Finding the biaxial strain in its plane that gives Sn2SeS (single layer) the wanted band gap

We look for the biaxial strain in its plane that gives Sn2SeS (single layer) a band gap of 1.136 eV, within 0.008 eV. Each run is a PBEsol calculation in SIESTA 5.4.2. You can run the calculation at 0, +0.75, +1.5 and +2.25 %, but at no other setting.

At 0 %, the first run gives 0.980 eV. The result of the first run, at an end setting, is too low. This leaves settings on one side only. So +0.75 % is the next choice. It gives 1.052 eV. A straight line through the last two points crosses the target near +1.62 %. The closest setting we can run is +1.5 %. It gives 1.093 eV. We draw a straight line through the last two results. It meets the target at about +2.29 %. We run at +2.25 %, the closest setting we have, and get 1.138 eV. This is close enough to 1.136 eV. We stop after four runs.